## Which biaxial strain in the (0001) plane gives the target mean nearest-neighbour distance in HfTaFe4 (P6_3mc)

Aim: find the biaxial strain in the (0001) plane at which HfTaFe4 (P6_3mc) has a mean nearest-neighbour distance of 2.5568 Å, within 0.0009 Å. Method: PET-OMat-S, run in UPET 0.3.1. Runs are possible only at -1.5, -0.75, 0, +0.75 and +1.5 %.

First run at 0 %: the result is 2.5485 Å. +0.75 % is tried next because the value so far is too low and stretching a crystal usually moves its atoms apart. The result is 2.5550 Å. The step was in the right direction but fell short. A run at +1.5 % gives 2.5597 Å. No available setting reaches 2.5568 Å within the tolerance. The target sits between the neighbouring settings +0.75 % and +1.5 %, and a straight line between their results meets it at about +1.04 %. The nearer of the two is +0.75 %, which gives 2.5550 Å.